A search over pressure for a given volume per atom in Ag (fcc)

For Ag (fcc), we look for the pressure that brings the volume per atom to 16.1 Å³, allowing a tolerance of 0.1 Å³. Each run is a calculation with PBEsol in GPAW 26.7.0. The calculations are limited to a fixed set of settings, namely 0, 2, 4 and 6 GPa, and no values in between are available.

The first calculation is done at 0 GPa. It gives 16.6 Å³. The value so far is too high. Since pressure lowers the volume per atom, the next setting should lie on the side this indicates, and so we take 4 GPa, which gives 16.1 Å³. This is within the tolerance, and the search is complete after two runs.